My question here is simple: what biaxial strain in the (0001) plane brings the maximum zone-centre phonon frequency without LO shift of InP (wurtzite) to 352.19 cm⁻¹, give or take 1.00 cm⁻¹? To find out, I ran Vashishta calculations in LAMMPS 22 Jul 2025. I could only run the calculations at -2, -1, 0, +1 and +2 %, so the answer has to come from those settings.

I began with -1 %, which gives 362.50 cm⁻¹.

The result is too high, and I do not yet know which way to turn. At +1 %, I get 354.14 cm⁻¹.

I moved the right way but fell short, so next came +2 %, which gives 349.04 cm⁻¹.

Here the search comes up empty. The results for +1 % and +2 %, two neighbouring settings, lie on either side of the target of 352.19 cm⁻¹, but both fall outside the tolerance. +1 % is the closer, giving 354.14 cm⁻¹, and a straight line between the two reaches the target near +1.4 %.